The task is to find the biaxial strain in the (100) plane at which the minimum direct gap of ZrHf3O8 (Pmm2) reaches 4.367 eV, within 0.010 eV, using PBEsol calculations in VASP. Runs are possible at 0, +0.75, +1.5 and +2.25 % only, so the answer has to be one of these settings.

Starting at 0 %, the calculation gives 4.476 eV.
With the first setting already at the limit of the range and its result too high, every remaining candidate lies on one side. Next in line is +1.5 %, with a result of 4.396 eV.
A straight line through the last two runs reaches the target at about +2.04 %. The nearest available setting is +2.25 %, which gives 4.345 eV.
Between +1.5 % and +2.25 %, two neighbouring settings, the result passes through 4.367 eV, but neither one lies within the tolerance. The nearest result is 4.345 eV for +2.25 %. A straight line between them would reach the target at roughly +1.93 %.

The complete set of runs, in the order in which they were made, is given in the table below.

| strain (%) | minimum direct gap (eV) |
|---|---|
| 0 | 4.476 |
| 1.5 | 4.396 |
| 2.25 | 4.345 |